Tuning the strain normal to the plane of ZrTiTa2N4 (Pmm2) by biaxial strain in the (001) plane

Calculations with PBEsol in VASP were used to determine the biaxial strain in the (001) plane for which ZrTiTa2N4 (Pmm2) reaches a strain normal to the plane of 1.31 %, within 0.10 %. Calculations are available only at -2, -1, +1 and +2 %, so the answer is limited to these settings.

The search began at -1 %, where the value is 0.64 %.

It is known that a crystal that is stretched in a plane usually gets thinner across it. As the value so far is too low, the search turned to -2 %, where the result was 1.28 %.

With this the target of 1.31 % is met within the tolerance, and the search is complete.